Runs with LDA in Quantum ESPRESSO 7.5 determine at which share of Si replaced by Ge the lattice parameter b of W2MoSi6 (C222) equals 8.1946 Å, within 0.0200 Å. The available runs cover 0, 16.7, 50, 83.3 and 100 % and no other settings.

A first run at 0 % returns 7.8860 Å. An extreme setting gives the first value, and that value is too low. The search therefore continues on the one remaining side with 50 %, which returns 8.0567 Å. From a linear estimate on the last two points, the target lies at about 90 %. The run at the nearest setting, 83.3 %, gives 8.1941 Å. That is within the tolerance, which ends the search after three runs.